We look for the biaxial strain in the (001) plane at which Ni2Cu3Ag (Pm) has a density of 9.46 g/cm³, within 0.03 g/cm³, using PBEsol calculations in SIESTA. Calculations are available only at the following settings: -1.2, 0, +1.2 and +2.4 %.

At 0 %, the result is 9.67 g/cm³. The value so far is too high. Since stretching a crystal usually lowers its density, the next run moves to +1.2 %, which gives 9.52 g/cm³. The last step went the right way but not far enough, so +2.4 % comes next. It gives 9.38 g/cm³. No setting meets the tolerance. The target of 9.46 g/cm³ lies between the results for the neighbouring settings +1.2 % and +2.4 %, but neither is close enough. The nearer one is +1.2 %, with 9.52 g/cm³. A straight line between the two results reaches the target at about +1.7 %.

The following table summarises each of these runs in the order in which they were made.

\begin{tabular}{lr}
\hline
strain (\%) & density (g/cm³) \\
\hline
0 & 9.67 \\
1.2 & 9.52 \\
2.4 & 9.38 \\
\hline
\end{tabular}